### Search among crystals of two elements for a given band gap

Question: which of 13 crystals of two elements has a band gap of 1.6 eV, within 0.2 eV? The band gap is calculated with LAK in VASP, one candidate at a time. Structures: relaxed with HSE06+D3 prior to the calculations reported here.

Candidates and their known mean atomic mass:

```
candidate	structure	mean atomic mass (u)
Se2C	rutile	56.65
BiSe2	C2/m	122.31
CO2	P4_2/mnm	14.67
MoSe2	P6_3/mmc	84.63
CO2	Pa-3	14.67
Sb2Te3	R-3m	125.26
HfS2	R-3m	80.87
Se2C	P4_2/mnm	56.65
MoSe2	R3m	84.63
Te2C	P4_2/mnm	89.07
CS2	P4_2/mnm	25.38
CO2	rutile	14.67
NiO2	CdI2 type	30.23
```

In earlier results for crystals of two elements, mean atomic mass and band gap mostly move in opposite directions, with a higher mean atomic mass corresponding to a smaller band gap. Candidates are chosen accordingly.

The first candidate is Te2C. Its band gap comes out as 1.1 eV.

Below target, so the next choice is HfS2, with a lower mean atomic mass of 80.87 u. It yields 1.7 eV.

This is within the tolerance of the target, so this crystal is the one sought.